### Screening crystals that contain selenium for a chosen band gap

Among 11 crystals that contain selenium, we seek one whose band gap is 2.45 eV, to within 0.10 eV. Each candidate is calculated in turn with HSE03, using VASP. The crystal structures used here had previously been relaxed with PBEsol. The table below gives the mean atomic mass of every candidate, which is known beforehand.

| candidate | mean atomic mass (u) |
|---|---|
| Cu2ZnSnSe4 (I-42m) | 78 |
| Cd4Te3Se (P-4m2) | 114 |
| GaInSe2 (Pmn2_1) | 86 |
| Zn4Se3S (P3m1) | 66 |
| Mg2Zn4Te3Se3 (P3m1) | 77 |
| Mg2CrSeO8 (Amm2) | 26 |
| HgPb4Se5 (I4/mmm) | 142 |
| Zn8Se3S5 (P3m1) | 58 |
| IrRuSe4 (P2_1/c) | 102 |
| HgPbTeSe (R3m) | 154 |
| ZnCdTeSe (R3m) | 96 |

Since earlier results for crystals that contain selenium show that a higher mean atomic mass mostly accompanies a smaller band gap, we let the mean atomic mass guide the choice.

1. The first calculation, for Mg2Zn4Te3Se3, yields a band gap of 1.50 eV.
2. The value lies below the target, which points to a crystal with a lower mean atomic mass. For Zn4Se3S, with 66 u, the result is 2.40 eV.

This meets the requirement, and the search is complete after two runs.